Control of density of states near the Fermi level in Na (bcc) by pressure

We determine, with PBE calculations in Quantum ESPRESSO 7.5, the pressure that brings the density of states near the Fermi level of Na (bcc) to 0.47 states/eV per atom within 0.01 states/eV per atom. Calculations are available only at 0, 2, 4 and 6 GPa.

The search begins at 2 GPa, with a result of 0.42 states/eV per atom. The value is below the target. Since a single run gives no direction, a second run follows at 6 GPa, with 0.37 states/eV per atom. The wrong direction was taken. At 0 GPa, on the other side, the value is 0.46 states/eV per atom. The target value 0.47 states/eV per atom is reached within the tolerance, which ends the search.

The following table collects every run described above, ordered as they were carried out.

| pressure (GPa) | DOS within 0.2 eV of the Fermi level (states/eV per atom) |
|---|---|
| 2 | 0.42 |
| 6 | 0.37 |
| 0 | 0.46 |